**Screening films with (100) faces for a target electron affinity**

This search covers 9 films with (100) faces. The target electron affinity is 5.28 eV, within 0.10 eV. Candidates are calculated one after the other with revPBE in GPAW. Before these calculations, the structures had been relaxed with PBEsol. Earlier calculations give the band gap of each candidate. The table lists them.

```
candidate        crystal structure                   film  band gap (eV)
ZrTiO4(100)                   C2/m                  6.1 Å          3.567
GaIn2AsP2(100)                Imm2                  8.2 Å          1.243
HfO2(100)                        –  7 Å, O at the surface          3.634
SiO2(100)                   rutile                  6.3 Å          4.719
TiO2(100)                 P4_2/mnm                  4.6 Å          3.245
AlGaS3(100)                   C2/m                  7.6 Å          0.926
SrBrF(100)                  P4/nmm                 10.5 Å          4.284
Li3Al2GaO6(100)               C2/m                  8.7 Å          2.511
Si3GeSn2(100)                 Imm2        4.1 Å, H-capped          1.467
```

Earlier data on films with (100) faces: band gap and electron affinity mostly move in opposite directions. So a larger band gap points to a smaller electron affinity. This guides the selection.

Run 1 is for SiO2(100). It gives 3.71 eV. The last result is too low, so the search moves to a smaller band gap. TiO2(100) (3.245 eV) gives 4.58 eV. A straight line through the last two results puts the target at a band gap of about 2.059 eV. Of the candidates left, Li3Al2GaO6(100) comes nearest with 2.511 eV, and it gives 2.36 eV. The result for Li3Al2GaO6(100) moved away from the target. This goes against the rule of thumb. So the band gap is not all that counts. The search goes on. Because the result is too low, a candidate with a smaller band gap followed, namely AlGaS3(100) with 0.926 eV. The calculated value is 5.22 eV. This is the crystal we were looking for. No further candidate is needed.